The aim is to find the biaxial strain in the (001) plane for which Cu5AgSn2 (Pm) has a density of 9.75 g/cm³, with a tolerance of 0.01 g/cm³. Each run is a calculation with LDA in VASP. Results can be looked up for the settings -0.5, 0, +0.5 and +1 %, but not for any intermediate setting.

We start at 0 %, which gives 9.72 g/cm³. At this point the result is too low. It is known that stretching a crystal usually lowers its density. The search therefore continues with -0.5 %, and the value becomes 9.75 g/cm³. The result lies within the tolerance, and no further runs are needed.